The aim is to find the strain along [111] under uniaxial stress at which the density of TiCo3 (Cu3Au type) reaches 8.268 g/cm³, within 0.007 g/cm³. This is determined by a series of PBEsol calculations in the unnamed plane-wave code. Within this study, a crystal can be evaluated at 0, +0.8, +1.6 and +2.4 % only.

The search begins at +2.4 %, where the result is 8.228 g/cm³. So far the value is too low. It is known that stretching a crystal usually lowers its density. The search therefore moves to +1.6 %, and the result is 8.268 g/cm³. This is within the tolerance around the target, and no further runs are needed. The search required two runs in total.